## Finding the biaxial strain in the (100) plane at which ZrHf2TiN4 (P2/m) reaches a target mean nearest-neighbour distance

The aim here is to find the biaxial strain in the (100) plane at which the mean nearest-neighbour distance of ZrHf2TiN4 (P2/m) equals 2.237 Å to within 0.002 Å. The calculations use PBEsol as implemented in SIESTA. Calculations are available only at -2, -1, 0, +1 and +2 %.

The initial run is made at 0 % and gives 2.219 Å. It is known that stretching a crystal usually moves its atoms apart. Given a result that is too low, the search continued with +1 %, which gave 2.228 Å.

From a linear estimate through the last two points, the target lies at about +2.0 %. The next run therefore uses +2 % and gives 2.237 Å. This lies within the tolerance, and the search ends after three runs.

The table below lists all runs described above in the order in which they were carried out.

\begin{tabular}{lr}
\hline
strain (\%) & mean nearest-neighbour distance (Å) \\
\hline
0 & 2.219 \\
1 & 2.228 \\
2 & 2.237 \\
\hline
\end{tabular}